Which biaxial strain in the (0001) plane brings Ce2SnPbO6 (R3) to the desired density

The question was at which biaxial strain in the (0001) plane the density of Ce2SnPbO6 (R3) comes to 6.856 g/cm³, within 0.020 g/cm³. I answered it by calculations with PBEsol in VASP. Runs are possible only at the following settings: 0, +1, +2 and +3 %.

The starting point was 0 %, where the result was 7.194 g/cm³.

It is known that stretching a crystal usually lowers its density. As the value was too high, the next run used +2 %, and the result was 7.019 g/cm³.

On a straight line through the two latest runs, the target falls at about +3.9 %. The run at +3 %, the closest available, gave 6.851 g/cm³.

With this result the target is met within the tolerance, after three runs.